Matching a wanted net spin moment per atom within crystals that contain cobalt

I searched 13 crystals that contain cobalt for a net spin moment per atom of 1.518 μB, with a tolerance of 0.070 μB, calculating one candidate at a time with PBEsol in GPAW. I took the crystal structures from an earlier relaxation with PBE and did not relax them again. From earlier calculations I already had the density of states near the Fermi level of each candidate:

| candidate | DOS within 0.2 eV of the Fermi level (states/eV per atom) |
|---|---|
| CoNi2Pd (P4/mmm) | 1.1 |
| CoRh (R-3m) | 1.5 |
| FeCoNi (I4mm) | 1.1 |
| Mn2CoNi (P2/m) | 1.6 |
| Co2Ni2SiGe (P3m1) | 0.8 |
| Co2Cu (P4/mmm) | 1.5 |
| Fe2Co3Au3 (Pmmm) | 0.9 |
| CoAg (R-3m) | 1.1 |
| Fe3CoNi2 (P4/mmm) | 0.9 |
| Co3Pd3Si2Ge (P-6) | 0.9 |
| Na2CoNiO4 (P-3m1) | 0.4 |
| AlCoAg2 (Heusler) | 1.2 |
| BaCo2CO (Fmmm) | 0.5 |

In earlier results for crystals that contain cobalt, the ones with a higher density of states near the Fermi level mostly had a larger net spin moment per atom, which is what I used here.

For BaCo2CO, my first candidate, the net spin moment per atom is 0.000 μB. That is too low. The next candidate has a higher density of states near the Fermi level. It is CoRh, at 1.5 states/eV per atom, and it gives 1.137 μB. To bring the value up, Mn2CoNi is chosen for its higher density of states near the Fermi level (1.6 states/eV per atom). Result: 1.522 μB. So this crystal is the answer, after three runs.